The aim here is to find the biaxial strain in the (0001) plane that gives Ga4InN5 (R-3m) an in-plane stress of -3.0 GPa, within 0.5 GPa. I ran the calculations with PBEsol in the unnamed plane-wave code. Runs can be done at -1, -0.5, +0.5 and +1 % and at no other setting.

I began with a run at +0.5 % and got 2.6 GPa. The value so far is too high. Since more stretching needs more tensile stress, I moved to -1 %, which gave -5.4 GPa. A linear estimate from the last two runs points to about -0.55 %. I used -0.5 %, the closest available setting, and it gave -2.7 GPa. Since this lies within the tolerance, no further runs were needed. The search took three runs in total.